We seek the share of In replaced by Ga at which AlIn5N6 (P31m) attains a volume per atom of 11.9 Å³ to within 0.2 Å³, determining it through MACE-MPA-0+D3(BJ) calculations in MACE. Calculations are available only at 0, 40, 60, 80 and 100 %, so the answer has to be drawn from these settings.

At 0 %, the initial calculation yields 14.7 Å³. A value that is too high at the very end of the range leaves only the settings on one side to be tried, and the search accordingly moved to 60 %, where the result was 12.5 Å³.

Drawing a straight line through the last two points suggests roughly 76 %, so the run is made at the nearest setting, 80 %, which yields 11.9 Å³. Since this meets the target of 11.9 Å³ within the tolerance, the search ended here, having required three runs in all.